## A crystal with a given density among crystals of space group Cmc2_1

The aim is to find, among 14 crystals of space group Cmc2_1, one with a density of 8.6 g/cm³ ± 0.2 g/cm³. Candidates are calculated one by one with PBE in GPAW 26.7.0. The candidates and their known mean atomic mass are listed here.

\begin{tabular}{lr}
\hline
candidate & mean atomic mass (u) \\
\hline
Al3PN2 & 23.3 \\
CuGe2N3 & 41.8 \\
Al2InAs3 & 65.6 \\
Ni3PtSi4 & 60.4 \\
Al3AsP2 & 36.3 \\
TaMo3As4 & 96.1 \\
K3SbS4 & 45.9 \\
Al2InP3 & 43.6 \\
TaTlO4 & 74.9 \\
Al3SbAs2 & 58.8 \\
Na2GeS3 & 35.8 \\
CsAlH4 & 27.3 \\
Ge2N2O & 37.9 \\
ScIn2N3 & 52.8 \\
\hline
\end{tabular}

For crystals of space group Cmc2_1, a higher mean atomic mass mostly goes with a higher density. The choice of candidate follows this.

1. ScIn2N3 is calculated first. The density is 5.7 g/cm³.
2. Too low. Next is TaTlO4, whose mean atomic mass is higher at 74.9 u. The result is 8.7 g/cm³.

This meets the target of 8.6 g/cm³. The search ends here.